To see where the density of NbV2WSi8 (Pmmm) comes to 6.265 g/cm³ within 0.010 g/cm³, I varied the pressure and calculated each case with PBE in VASP 6.6.1. I can't choose the setting freely. The runs can be done at 0, 2, 4 and 8 GPa and at no other values.

The first calculation was at 8 GPa. It came out at 6.416 g/cm³. The value so far was too high. Since pressure raises the density, I knew which side to go to, and the next run at 4 GPa gave 6.293 g/cm³.

That moved toward the target, though not enough. I continued to 2 GPa and got 6.229 g/cm³. I ended without a setting that works. 2 GPa and 4 GPa are adjacent settings whose results bracket 6.265 g/cm³, yet both miss the tolerance. 4 GPa comes closest at 6.293 g/cm³, and interpolating linearly puts the target near 3.1 GPa.